The aim was to find which of 9 films that contain indium had an ionisation energy of 4.211 eV, within 0.050 eV. The ionisation energy was calculated for one candidate at a time with PW91 in GPAW. Relaxation of the structures had been done with PBE, ahead of the calculations listed here. Earlier calculations had already given the band gap of every candidate. These values are listed below.

| candidate | crystal structure | film | band gap (eV) |
|---|---|---|---|
| InP(110) | – | 8 Å, P at the surface | 1.192 |
| Al4InN5(10-10) | – | 14 Å, In at the surface | 0.714 |
| InBi(110) | – | 10 Å, Bi at the surface | 0.192 |
| In2SbP(110) | – | 8 Å, Sb at the surface | 0.624 |
| NbInO4(001) | P2/c | 7.8 Å | 2.282 |
| Ga5InAs3P3(10-10) | P31m | 6.0 Å | 0.999 |
| In2BiSb(11-20) | R3m | 9.5 Å | 0.461 |
| GaInSbAs(11-20) | P3m1 | 6.5 Å | 0.482 |
| InCuO2(11-20) | R-3m | 10.1 Å | 0.216 |

Among films that contain indium, earlier results had shown that the ionisation energy was mostly higher where the band gap was larger. The candidates were picked with this in mind.

The calculation for InP(110), taken first, gave 5.285 eV. Too high, so the search moved to a smaller band gap, choosing InCuO2(11-20) at 0.216 eV. It gave 4.684 eV. This was too high, so a crystal with a smaller band gap came next: InBi(110), whose band gap was 0.192 eV. It gave 4.232 eV. This crystal met the target within the tolerance, so the search ended here.